Among 11 crystals of space group R-3m, which has a mean nearest-neighbour distance of 2.14 Å, within 0.03 Å? To find out, we calculated the mean nearest-neighbour distance of one candidate at a time with r2SCAN in VASP 6.6.1. For all candidates, the mean atomic mass is already known. The values are given in the following table.

```
candidate  mean atomic mass (u)
Hf3Sb2                   155.80
SrAg4Sb2                 108.95
ZrV3C4                    36.51
YCuO2                     46.11
CsLuS2                    93.00
TaNb3P4                   72.95
LiMoS2                    41.75
HfVN2                     64.36
GaInBi2                  150.63
AgBiS2                    95.24
Hf3NbN4                   85.55
```

Earlier results for crystals of space group R-3m show that those with a higher mean atomic mass mostly have a larger mean nearest-neighbour distance. We use this to guide the choice of candidates.

Starting with YCuO2, we obtain a mean nearest-neighbour distance of 1.93 Å.

Since the result is too low, we moved to a higher mean atomic mass and calculated HfVN2 (64.36 u), obtaining 2.16 Å.

That matches the target of 2.14 Å, so this is the crystal sought, found after two runs.